Among 10 crystals of three elements, one with an effective electron mass of 0.45 mₑ, within 0.01 mₑ, is sought. Calculations use r2SCAN+D3(BJ) in VASP, for one candidate at a time.

Earlier calculations provide the minimum direct gap for each candidate, as listed in the table.

| candidate | minimum direct gap (eV) |
|---|---|
| In5BiSe9 (Cm) | 1.43 |
| In2TeSe (P-3m1) | 0.63 |
| GaInS3 (P6_3/mmc) | 0.43 |
| MgZrO3 (P4mm) | 3.16 |
| ZnSn5O6 (Pm) | 1.93 |
| ZnSn2O3 (Cmm2) | 1.56 |
| AlAuS2 (I-42d) | 1.33 |
| Ga8Se7S (Pm) | 1.46 |
| Bi2Te2Se (R-3m) | 0.52 |
| BiTeF (P6_3mc) | 1.66 |

Earlier results for crystals of three elements show that those with a larger minimum direct gap mostly have a larger effective electron mass. This guides the choice of candidate.

First comes In5BiSe9. Its result is 0.40 mₑ.

This lies below the target. We therefore try BiTeF, whose minimum direct gap is larger, at 1.66 eV. Its result is 0.29 mₑ.

The result for BiTeF moved away from the target. This goes against the rule of thumb. So the minimum direct gap is not all that counts. The search goes on. Since the result is too low, ZnSn5O6 comes next. Its minimum direct gap of 1.93 eV is larger. The calculation gives 0.43 mₑ.

The result is too low. We turn to a larger minimum direct gap and choose MgZrO3 (3.16 eV). It yields 0.45 mₑ.

This crystal meets the target of 0.45 mₑ. No more candidates need testing.